In this example we had 13 crystals that contain silicon and wanted to find one with an elastic constant C13 of 140.52 GPa, within 5.00 GPa. We calculated the elastic constant C13 with MACE-MPA-0 in MACE, one candidate at a time. The formation energy of each candidate was already known from earlier calculations. We listed these values in the table below.

| candidate | structure | formation energy (eV/atom) |
|---|---|---|
| ZrHfSiSnO8 | I-4m2 | -2.8626 |
| Fe2Co4SiSb | R-3m | -0.1467 |
| InSiPb | P6_3/mmc | 0.3650 |
| Ti3Co3SiGe2 | P-62m | -0.6755 |
| Si3Sn5 | P3m1 | 0.1526 |
| Al2Ni7Si2 | P-6m2 | -0.4662 |
| ZrSiO4 | I-4m2 | -2.9540 |
| Ti2Pt2SiGe | R3m | -0.9023 |
| Si13Ge | R3m | 0.0034 |
| Hf2SiGeO8 | I-4 | -3.0262 |
| Pt2SiGe | P4mm | -0.4722 |
| TaSiSb | P4/nmm | -0.2818 |
| TaSi3Ge4 | P-4m2 | 0.3007 |

Our choice was guided by earlier results for crystals that contain silicon. In those, a higher formation energy had mostly come with a lower elastic constant C13.

1. We started with Si13Ge. Its elastic constant C13 was 41.06 GPa.
2. We were below the target. Following the rule of thumb, we tried ZrHfSiSnO8, whose formation energy of -2.8626 eV/atom is lower. The result was 139.05 GPa.

That was close enough, and we had found the crystal we were after.